For HfTi4Se10 (P-3m1), the biaxial strain in the (0001) plane is varied until the calculated density equals 5.8 g/cm³ within 0.1 g/cm³. All runs use PBE+D3(BJ) in GPAW. Calculations are available only at the settings -2.4, -1.2, 0, +1.2 and +2.4 %.

Starting at 0 %, the calculation produces 6.1 g/cm³.

At this stage the value was too high. It is known that stretching a crystal usually lowers its density. The search therefore turned to +1.2 %, and the result was 6.0 g/cm³.

The last two results, joined by a straight line, point to about +3.6 %. Since the nearest available setting is +2.4 %, the next run is made there. It gives 5.8 g/cm³.

Since this value is within the tolerance of the target value, no further runs are needed.

For reference, the runs described above are given below in the order in which they were made.

<table>
<tr><th>strain (%)</th><th>density (g/cm³)</th></tr>
<tr><td>0</td><td>6.1</td></tr>
<tr><td>1.2</td><td>6.0</td></tr>
<tr><td>2.4</td><td>5.8</td></tr>
</table>